### Locating the strain along [001] under uniaxial stress at which SrFeCO2 (P4/mmm) attains a given mean nearest-neighbour distance

We sought the strain along [001] under uniaxial stress at which the mean nearest-neighbour distance of SrFeCO2 (P4/mmm) reaches 2.108 Å to within 0.001 Å, using CHGNet 0.3.0 calculations in the chgnet package. Runs are available at -0.75, 0, +0.75 and +1.5 % and at no other settings.

We began at +0.75 %, which yielded 2.102 Å. The next setting, +1.5 %, was selected on physical grounds: the value so far was too low, and stretching a crystal usually moves its atoms apart. This run gave 2.108 Å. The result is within the tolerance, and no further runs were needed. In total the search took two runs.